At what strain along [1-100] under uniaxial stress does the band gap of SiC (R3m) come to 1.55 eV, to within 0.03 eV? I looked for it with PBEsol, run in Quantum ESPRESSO 7.5. The settings available to me are -3, -2, -1 and 0 %, and nothing in between.

The first run, at 0 %, gives 1.74 eV. Since the first run already used a setting at the end of the range, there was nowhere to go but back. Its value had been too high. I moved to −1 %. That run gives 1.60 eV. That step went the right way but not far enough. So I went further, to −2 %. It gives 1.46 eV. The target of 1.55 eV lies between the results for −2 % and −1 %. These two are neighbouring settings. Neither result is within the tolerance. The closer one is −1 %, with 1.60 eV. A straight line between the two results would reach the target at about −1.4 %.